**Finding the strain along [100] under uniaxial stress at which W2As3 (C2/m) reaches a target volume per atom**

The question: at which strain along [100] under uniaxial stress does the volume per atom of W2As3 (C2/m) reach 17.69 Å³, within 0.01 Å³? We answer it with PBE calculations in VASP. The setting is limited to a fixed set. It can take -0.8, 0, +0.8 and +1.6 %, and nothing in between.

At +1.6 %, the first run gives 17.85 Å³. We try 0 % next, because the value is too high and stretching a crystal usually gives it more volume. The run gives 17.75 Å³. The linear estimate from the last two runs is about −0.96 %. We take −0.8 %, the closest available setting. The result is 17.69 Å³. That is close enough to 17.69 Å³. We stop here.